Among 13 crystals that contain copper, the aim is a formation energy of 0.2103 eV/atom (tolerance 0.0400 eV/atom). Candidates are calculated one by one using PBEsol in VASP 6.6.1. The following table gives the known mean atomic mass of every candidate.

```
candidate     structure  mean atomic mass (u)
Co5CuS8           F-43m                 43.91
Al5Ni3CuRh         P4mm                 47.74
Al3Cu2Ru           Fmm2                 51.52
Al5CoCu              Cm                 36.77
Fe2Co3Cu3         P-4m2                 59.89
Cu4Mo              I4/m                 70.03
Cu4ICl3           P-43m                 60.93
CuAgRu             I4mm                 90.83
CuHgO2             P3m1                 74.03
CuCl        zinc blende                 49.50
CrInFeCu           P4mm                 71.55
In4CuAu          P4/mmm                119.97
CuHg3             Fm-3m                166.33
```

The choice of the next candidate follows a trend seen in earlier results for crystals that contain copper: a higher mean atomic mass mostly accompanies a higher formation energy.

1. For In4CuAu, the first candidate, the formation energy comes out as -0.1351 eV/atom.
2. This is too low, so a crystal with a higher mean atomic mass follows: CuHg3, with 166.33 u. It gives 0.2236 eV/atom.

This is the crystal sought, and the search ends after two runs.